Let me now determine at which share of Se replaced by Te the lattice parameter a of ZrSeS (single layer) equals 3.7500 Å to within 0.0020 Å. I calculate it with r2SCAN, running the unnamed code. My calculations are limited to the following settings: 0, 25, 50 and 75 %.

The first run, at 75 %, gives 3.7987 Å. My first run used a setting at one end of the range, and the value came out too high. That leaves settings on one side only, so I try 50 % next, which gives 3.7958 Å.

That moved in the right direction, though not far enough. The next run is at 25 %, further on, and gives 3.7738 Å. The value moved towards the target without reaching it, so I go further, to 0 %. It gives 3.7502 Å. This is close enough to the target of 3.7500 Å, and the search ends after four runs.